This search goes through 14 crystals of two elements to find one whose density is 8.0 g/cm³, within 0.4 g/cm³. Candidates are run one at a time with PET-MAD-S 1.6 in UPET 0.3.1.

The following table gives the known mean atomic mass of each candidate.

| candidate | structure | mean atomic mass (u) |
|---|---|---|
| CaPd | CsCl type | 73 |
| In7Te10 | R32 | 122 |
| Ta3Pd2 | I4/mmm | 151 |
| GeC | zinc blende | 42 |
| TaPd8 | I4/mmm | 115 |
| CsH | rock salt | 67 |
| Ag2S | Cmcm | 83 |
| PtS | P4_2/mmc | 114 |
| ZrO2 | fluorite | 41 |
| Ge2Sn | C2/m | 88 |
| PtSb | zinc blende | 158 |
| SiGe5 | I-4m2 | 65 |
| GePb | R-3m | 140 |
| Si11Ge5 | Pm | 42 |

For crystals of two elements, earlier results suggest that the density is mostly higher when the mean atomic mass is higher. The choice of candidates follows this trend. First up is Si11Ge5, with a result of 3.3 g/cm³. Too low, so we choose a higher mean atomic mass. The next candidate is Ge2Sn (88 u), which gives 5.4 g/cm³. Drawing a straight line through the last two results, we expect the target near a mean atomic mass of 145 u. The closest remaining candidate is GePb at 140 u, which gives 8.0 g/cm³. Since this matches 8.0 g/cm³ within the tolerance, the search ends with this crystal.